### Searching among crystals that contain indium for a given heat capacity at 300 K

Task: among 13 crystals that contain indium, find one with a heat capacity at 300 K of 23.1 J/(K·mol of atoms) ± 0.2 J/(K·mol of atoms). Each candidate is calculated separately with PET-OMAD-S in UPET. The mean atomic mass of each candidate, known beforehand, is listed below.

```json
[
  {"candidate": "LiIn2Pt", "structure": "Heusler", "mean atomic mass (u)": 108},
  {"candidate": "AlIn4P5", "structure": "I-4m2", "mean atomic mass (u)": 64},
  {"candidate": "AlIn2As3", "structure": "Imm2", "mean atomic mass (u)": 80},
  {"candidate": "GaInCdTe4", "structure": "I-4", "mean atomic mass (u)": 115},
  {"candidate": "InAlN2", "structure": "Cm", "mean atomic mass (u)": 42},
  {"candidate": "GaIn2N3", "structure": "I-4m2", "mean atomic mass (u)": 57},
  {"candidate": "Sc3InN", "structure": "Pm-3m", "mean atomic mass (u)": 53},
  {"candidate": "AlInSbAs", "structure": "P3m1", "mean atomic mass (u)": 85},
  {"candidate": "AlInAs2", "structure": "R3m", "mean atomic mass (u)": 73},
  {"candidate": "InNiBi", "structure": "half-Heusler", "mean atomic mass (u)": 127},
  {"candidate": "Sc3InN4", "structure": "I4/mmm", "mean atomic mass (u)": 38},
  {"candidate": "GaIn3P4", "structure": "P-43m", "mean atomic mass (u)": 67},
  {"candidate": "GaInAs2", "structure": "R3m", "mean atomic mass (u)": 84}
]
```

Earlier results for crystals that contain indium show that those with a higher mean atomic mass mostly have a higher heat capacity at 300 K. This guides the choice of candidates.

1. GaIn3P4 comes first and gives 22.5 J/(K·mol of atoms).
2. The result is below the target. We move to a higher mean atomic mass and take AlInAs2 (73 u), which gives 23.1 J/(K·mol of atoms).

This is the crystal that was looked for. Total: two runs.